# Density of GaCuO2 (Cmc2_1) as a function of pressure, and where it meets the target

At what pressure does the density of GaCuO2 (Cmc2_1) come to 6.081 g/cm³, within 0.020 g/cm³? The runs below, done with PET-OMat-S in UPET, answer this. I should say that runs are possible at 0, 2.5, 5, 7.5 and 10 GPa and at nothing in between.

The first run, at 0 GPa, gave 5.713 g/cm³. Up to now the value is too low. It is known that pressure raises the density. Following that, the search moves on to 2.5 GPa, where the result is 5.854 g/cm³.

A linear estimate from the last two runs gives about 6.5 GPa. The next run was therefore at 7.5 GPa, the nearest available setting, with a result of 6.089 g/cm³. That meets the target within the tolerance, so there was no need to go further. In all, the search used three runs.